## Finding the biaxial strain in the (001) plane that gives TiO2 (I4_1/amd) a chosen mean nearest-neighbour distance

For TiO2 (I4_1/amd), I searched for the biaxial strain in the (001) plane that gives a mean nearest-neighbour distance of 1.97 Å within 0.01 Å, using calculations with r2SCAN in VASP 6.6.1. Only -2, -1, 0, +1 and +2 % could be used as settings in my runs.

I began with a run at 0 %, which gave 1.94 Å. The value so far was too low. Since stretching a crystal usually moves its atoms apart, I moved to +1 %, which gave 1.95 Å.

From a linear estimate based on the last two runs, the target should be at about +3.0 %. I ran the closest available setting, +2 %, and got 1.97 Å. The result is within the tolerance, which ended the search after three runs.

For reference, the table gives each of these runs in the sequence I ran them.

| strain (%) | mean nearest-neighbour distance (Å) |
|---|---|
| 0 | 1.94 |
| 1 | 1.95 |
| 2 | 1.97 |